Reaching a target density in VMo3Si4Ge4 (Imm2) through the biaxial strain in the (001) plane

To find the biaxial strain in the (001) plane at which VMo3Si4Ge4 (Imm2) has a density of 7.29 g/cm³ (within 0.02 g/cm³), I ran SevenNet-0 calculations in SevenNet. We can run the calculations at -1.2, 0, +1.2 and +2.4 % and at no other setting.

The first run, at 0 %, gives 7.18 g/cm³. So far the value is too low. The next setting follows from the fact that stretching a crystal usually lowers its density, which points to −1.2 %. Its result is 7.28 g/cm³. This is close enough to 7.29 g/cm³, and the search ends after two runs.